Target effective hole mass among crystals of space group Cmc2_1

Task: find which of 10 crystals of space group Cmc2_1 has an effective hole mass of 2.584 mₑ within 0.060 mₑ, calculating the effective hole mass with PBE in VASP for one candidate at a time.

Known band gaps of the candidates, from earlier calculations:

```
candidate  band gap (eV)
Al2InN3             2.16
HfGeTe4             0.43
Li4ZrS3O            2.64
K3SbS4              2.17
Ti3N2O3             1.78
Zn2CdTe3            0.90
MgZnCdS3            1.93
SiAs2O5             3.07
Zn2CdSe3            0.91
Zn2CdS3             1.66
```

Among crystals of space group Cmc2_1, a larger band gap has mostly gone with a larger effective hole mass in earlier results, and the choice follows this.

Li4ZrS3O comes first and yields 1.220 mₑ. Too low, hence SiAs2O5, with band gap 3.07 eV, which is larger. It gives 2.572 mₑ. This matches 2.584 mₑ within the tolerance, so this crystal is the one looked for.